Search across 14 crystals that contain zinc. Target formation energy: -3.2435 eV/atom ± 0.1000 eV/atom. Each candidate is run with r2SCAN in VASP 6.6.1. Volume per atom of the candidates, from earlier calculations:

```
candidate	structure	volume per atom (Å³)
ZrHfZn2O6	Fm-3m	13.37
ZnHg3Se2S2	P3m1	26.12
Zn2SnF6	P-62m	13.91
Zn3SiGe2C3S3	P31c	14.72
Sc4ZnCdO8	F-43m	12.57
Zn5PbSe3S3	Cm	23.28
Mg14ZnSb	P-6m2	21.79
ZnCuS2	P-4m2	18.39
Zn2PbTe2Se	Imm2	31.81
LaZn	CsCl type	26.45
ZrZn3	I4/mmm	16.27
Zn4TeSe2S	Cm	23.24
La3Zn2Tl	P-3m1	28.30
MgV2ZnF10	C2	12.35
```

For crystals that contain zinc, a larger volume per atom has mostly gone with a higher formation energy in earlier results. That trend steers the selection.

Starting point ZrHfZn2O6, result -2.1849 eV/atom.

Result too high. Next candidate MgV2ZnF10, volume per atom 12.35 Å³, smaller than before. Result -3.2269 eV/atom.

This crystal is the one the search was looking for.